I look for the strain along [0001] under uniaxial stress at which the mean nearest-neighbour distance of TiCrC2 (R-3m) comes to 2.050 Å, within 0.001 Å, using PBEsol in the unnamed code. My calculations cover -3.6, -2.4, -1.2 and 0 % and nothing else.

My first run is at 0 % and yields 2.057 Å.
Because stretching a crystal usually moves its atoms apart and the current value is too high, the next setting to try is −2.4 %. It gives 2.050 Å.
That is close enough to the target of 2.050 Å, and the search ends here.